Using CHGNet 0.3.0 in the chgnet package, I search for the biaxial strain in the (0001) plane at which the strain normal to the plane of LaCo5 (P6/mmm) equals 1.87 %, within 0.20 %. The settings at which I am able to carry out runs are -2, -1, +1 and +2 %.

At +1 % the calculation gives -1.05 %. My result is too low at this point. Since a crystal that is stretched in a plane usually gets thinner across it, the next setting should be -1 %. It gives 0.98 %. If I draw a straight line through the last two results, it meets the target near -1.9 %. I run the closest available setting, -2 %, and obtain 2.00 %. That meets the tolerance, and the search is complete.